# Finding the biaxial strain in the (001) plane at which LaCo2Ge2 (I4/mmm) reaches the wanted density of states near the Fermi level

Using WC in SIESTA, I looked for the biaxial strain in the (001) plane that brings the density of states near the Fermi level of LaCo2Ge2 (I4/mmm) to 0.783 states/eV per atom, to within 0.010 states/eV per atom. Keep in mind that we can run it at -2.25, -1.5, -0.75 and 0 %, and at no other setting.

The first run was at 0 %, with a result of 0.931 states/eV per atom. The first run was at one end of the available settings, and its result came out too high. That leaves only the settings on one side, so the next run used -1.5 %, which gives 0.782 states/eV per atom. This result is close enough to 0.783 states/eV per atom, so no further runs are needed. The search took two runs in total. An interpolation between the runs suggests that exactly 0.783 states/eV per atom would be reached near -1.490 %.